# Selecting from films with (001) faces by ionisation energy

The task: find one of 9 films with (001) faces whose ionisation energy is 7.6 eV, within 0.1 eV. We calculate candidates one by one with PBEsol in Quantum ESPRESSO 7.5. For each candidate, earlier calculations provide the mean nearest-neighbour distance. We list these values below.

```
candidate      crystal structure                     film  mean nearest-neighbour distance (Å)
HfSO(001)                  P2_13                   11.3 Å                                 2.16
ZrO2(001)               I4_1/amd                   13.3 Å                                 2.07
LiGaO2(001)             I4_1/amd                   10.7 Å                                 1.97
Ta2O5(001)                  C2/c                    5.4 Å                                 1.83
Cu2S(001)               P4_32_12                   10.4 Å                                 2.22
CaMgSi(001)                 Pnma                   12.4 Å                                 2.77
Cs2RbBr3(001)                  –  10 Å, Cs at the surface                                 3.42
BaWO4(001)                I4_1/a                    9.4 Å                                 1.93
NaZnF3(001)                 Pnma                    5.4 Å                                 2.03
```

Among films with (001) faces, a larger mean nearest-neighbour distance mostly goes with a lower ionisation energy, as earlier results show. This guides our next pick. First we calculate Cu2S(001). We get 4.6 eV. Below the target. Next comes Ta2O5(001), with a smaller mean nearest-neighbour distance of 1.83 Å. It gives 7.5 eV. This crystal fits the target of 7.6 eV. We end the search here.